## The biaxial strain in the (0001) plane at which Ga2TeSe (P6_3mc) reaches a given density

For Ga2TeSe (P6_3mc), the question is which biaxial strain in the (0001) plane brings the density to 5.50 g/cm³, within 0.02 g/cm³. Runs with PBE+D3(BJ) in GPAW settle it. We are restricted to the settings -3, -1.5, 0, +1.5 and +3 %, since these are the only ones for which calculations can be run.

At -1.5 %, the starting point, the result is 5.38 g/cm³. It helps here to recall that stretching a crystal usually lowers its density. The value obtained so far is too low, so the next run uses -3 %, on the side this indicates, and yields 5.50 g/cm³. This lies within the tolerance of the target, so the search ends after two runs.